We determine, with PBEsol in VASP, the biaxial strain in the (0001) plane at which GaInP2 (P3m1) attains a strain normal to the plane of 0.794 % to within 0.070 %. Calculations are available only at -1.6, -0.8, +0.8 and +1.6 %.

We begin at +1.6 % and obtain −0.726 %. The result so far is too low. Given that a crystal that is stretched in a plane usually gets thinner across it, −0.8 % is run next and yields 0.376 %.

A linear estimate from the last two runs points to about −1.71 %. We run the nearest setting, −1.6 %, and obtain 0.762 %. This satisfies the tolerance, and the search is complete after three runs.